This section looks for the biaxial strain in the (010) plane that gives NiPt3Si2Ge2 (Pm) a mean nearest-neighbour distance of 2.4198 Å, allowing a tolerance of 0.0007 Å. The calculations were carried out with vdW-DF-cx in SIESTA 5.4.2. In practice, runs were possible at the following settings and no others: -0.8, 0, +0.8 and +1.6 %.

I started at 0 %, which gives 2.4110 Å.
It is known that stretching a crystal usually moves its atoms apart. As the result up to this point was too low, this pointed towards +0.8 %, which gave 2.4149 Å.
The last two runs, joined by a straight line, point to about +1.81 %. At +1.6 %, the closest setting to that, the value is 2.4199 Å.
This lies close enough to the target of 2.4198 Å, and the search was therefore stopped after three runs.